Here is how I looked for the pressure that brings the lattice parameter a of K3LiO2 (Pn-3m) to 5.7747 Å, within 0.0300 Å. All runs used PET-OMat-S in UPET. Keep in mind that the calculations can only be done at 0, 4, 8, 12 and 16 GPa.

At 0 GPa, the first result was 6.2177 Å.

With the current value too high, and given that pressure usually shortens the lattice parameters, the sensible next step was 8 GPa. It produced 5.8702 Å.

A linear estimate from the last two runs gives about 10.2 GPa. Running at 12 GPa, the nearest setting available, gave 5.7637 Å.

The target is met at 12 GPa, with 5.7637 Å, and the search took three runs.